Finding the share of N replaced by C that gives NbN (WC type) the wanted density

The aim is to find the share of N replaced by C at which NbN (WC type) reaches a density of 7.887 g/cm³, to within 0.030 g/cm³. We use r2SCAN+SOC calculations, run in the unnamed plane-wave code. Calculations are only available at the following settings: 0, 25, 50, 75 and 100 %.

At 75 %, the first run gives 7.689 g/cm³. This is below the target, and one point is not enough to show which way to move. A second run at 50 % gives 7.868 g/cm³. This is close enough to the target of 7.887 g/cm³, and the search ends after two runs.